Candidates from crystals of space group C2/m with a target volume per atom

Among 13 crystals of space group C2/m, a volume per atom of 25.943 Å³ (tolerance 0.600 Å³) is sought. Each candidate is calculated in turn with r2SCAN using VASP 6.6.1. For all candidates, the mean atomic mass is known beforehand:

| candidate | mean atomic mass (u) |
|---|---|
| NbVO5 | 32 |
| YScAl2N4 | 30 |
| Cd5Te3Se2 | 110 |
| Na4PtRuSb4 | 88 |
| WSiGe | 95 |
| SnPb5S6 | 112 |
| Sc4Te3Se | 80 |
| ZnCd5Se6 | 92 |
| Cd4Te2SeS | 102 |
| TiAl6Ni | 34 |
| HfV3C4 | 47 |
| TaNb2N3 | 68 |
| HfTi2TaO8 | 49 |

For crystals of space group C2/m, previous results link a higher mean atomic mass to a larger volume per atom in most cases, which informs the next choice.

1. The search starts with NbVO5, which gives 12.896 Å³.
2. Since the value is below the target, a candidate with a higher mean atomic mass follows: Na4PtRuSb4, at 88 u. Result: 25.287 Å³.
3. A linear estimate from the last two results gives a mean atomic mass of about 91 u. The closest remaining candidate is ZnCd5Se6 (92 u), which yields 22.759 Å³.
4. Against expectation, ZnCd5Se6 moved the result away from the target. The mean atomic mass is a rough guide only. Since the value is below the target, a candidate with a higher mean atomic mass follows: Cd5Te3Se2, at 110 u. Result: 26.179 Å³.

It matches the target of 25.943 Å³. Search complete after four runs.